Goal: find the pressure at which HfSi2GeO8 (Imm2) has a band gap of 2.677 eV within 0.030 eV, using AM05 calculations in SIESTA 5.4.2. Structures used here were relaxed beforehand with PBEsol. Runs are possible only at 0, 5, 10 and 20 GPa.

At 0 GPa, the first run gives 2.512 eV.

Starting from an extreme setting gave a value that was too low. That leaves settings on one side only, and 10 GPa comes next, with a result of 2.818 eV.

A straight line through the last two runs reaches the target at about 5.4 GPa. The nearest available setting, 5 GPa, gives 2.673 eV.

The target of 2.677 eV is met within the tolerance, and the search is complete after three runs.